Target for this search: a uniaxial stress of -2.51 GPa for GeSn5N8 (F-43m), within 0.60 GPa, set by choosing the strain along [001] under uniaxial stress. The runs are done with PET-OMat-S in UPET. At present, the calculations can be carried out at -3, -1.5, +1.5 and +3 % only.

At +3 %, the first result is 5.50 GPa. So far the result is too high. It is known that more stretching needs more tensile stress. Following this, the search moves to +1.5 % and obtains 2.71 GPa.

Following a linear estimate from the last two results, the target lies near -1.3 %, so the next run is at -1.5 %. It gives -2.90 GPa. The search is complete after three runs, since the value meets the tolerance.